**Finding the share of Ge replaced by Si for a target bulk modulus in VMoGe4 (Cmme)**

For VMoGe4 (Cmme), the share of Ge replaced by Si is varied until the bulk modulus reaches 203.52 GPa, within 2.00 GPa. Each value comes from r2SCAN in the unnamed code. Only the settings 0, 25, 50, 87.5 and 100 % are available for runs.

A first run at 87.5 % yields 196.23 GPa. The result lies below the target. To find the direction, a second run at 100 % follows, giving 202.38 GPa. This meets the target of 203.52 GPa within tolerance, and the search ends after two runs in total.